Goal: find the biaxial strain in the (0001) plane at which NbW3S8 (P-6m2) has a volume per atom of 16.9 Å³ (±0.1 Å³). All runs used PBE+D3(BJ) in VASP. Runs are only available at -2.4, -1.2, 0, +1.2 and +2.4 %.

The first run, at 0 %, gives 17.7 Å³.

So far the result is too high. Because stretching a crystal usually gives it more volume, the setting moves to −1.2 %, which gives 17.3 Å³.

The last two runs, joined by a straight line, put the target near −2.4 %. The closest available, −2.4 %, gives 16.9 Å³.

That meets the target of 16.9 Å³ within the tolerance, so no further runs are needed.